Among 11 crystals that contain nitrogen, we want the one that reaches a band gap of 1.79 eV, within 0.20 eV. We compute the band gap with G0W0@PBE in VASP 6.6.1, one crystal after another. The structures we start from come out of an earlier relaxation with PBEsol, not with the method used here. We already know the mean atomic mass of every candidate, so we list it here:

| candidate | mean atomic mass (u) |
|---|---|
| AlN (P6_3/mmc) | 20.49 |
| AlB3N4 (P3m1) | 14.43 |
| GaPN2O (Cm) | 28.94 |
| BN (zinc blende) | 12.41 |
| CuCSN (R3m) | 30.41 |
| LiCNO (R3m) | 12.24 |
| ScAl2Ga3N6 (P31m) | 32.68 |
| Y2AlInN4 (P3m1) | 46.96 |
| Al2GaN3 (Immm) | 27.62 |
| ScGaIn2N4 (Cm) | 50.04 |
| Mg3H3N (Pm-3m) | 12.85 |

Here the mean atomic mass helps us. For crystals that contain nitrogen, earlier results show that a higher mean atomic mass mostly means a smaller band gap, so we pick candidates accordingly. We begin with BN and get 5.99 eV. Since we're above the target, we try ScGaIn2N4, with its higher mean atomic mass of 50.04 u. It gives 1.68 eV. That matches what we want, so this crystal is our answer.